The question is which biaxial strain in the (001) plane brings the maximum zone-centre phonon frequency without LO shift of AgAu2N (P4/mmm) to 533 cm⁻¹, within 3 cm⁻¹. It is answered with PBEsol in GPAW 26.7.0. Values are available at -1, -0.5, 0 and +0.5 %. Other settings have no entries.

First run: at -1 %, 550 cm⁻¹. At the end setting of the first run, the value was too high. So the search can only move one way. 0 % comes next, with a result of 512 cm⁻¹. A linear estimate places the target at about -0.55 %. So the next run is at -0.5 %, which gives 531 cm⁻¹. This is within the tolerance. The search ends here.